**Finding a crystal with a given volume per atom among crystals that contain silicon**

Among 10 crystals that contain silicon, we looked for one with a volume per atom of 26.231 Å³, allowing 0.600 Å³, and evaluated the candidates one by one with PBEsol in GPAW 26.7.0.

The table gives the known mean atomic mass of every candidate.

| candidate | structure | mean atomic mass (u) |
|---|---|---|
| Mg2SiGeN4 | Pc | 25.67 |
| SiC | rock salt | 20.05 |
| PtW2Si5 | P4/mmm | 87.90 |
| TiNbSi2 | R-3m | 49.24 |
| TaWSi4 | Cmmm | 79.52 |
| Ti2NiPtSi4 | Pm | 57.73 |
| ZnCr4SiC2 | P-6m2 | 40.68 |
| NbInSi2O8 | I-4m2 | 32.66 |
| SiGe4Sn3 | P3m1 | 84.34 |
| In2CdSiAs4 | I-42m | 83.73 |

Earlier results for crystals that contain silicon show that those with a higher mean atomic mass mostly have a larger volume per atom, which guides the choice among these candidates. For NbInSi2O8, the first candidate, the volume per atom is 10.651 Å³. Too low, so a higher mean atomic mass was needed next. SiGe4Sn3, with a mean atomic mass of 84.34 u, yields 26.613 Å³. The target, 26.231 Å³, is thus matched within the tolerance, and the search ends with this crystal after two runs.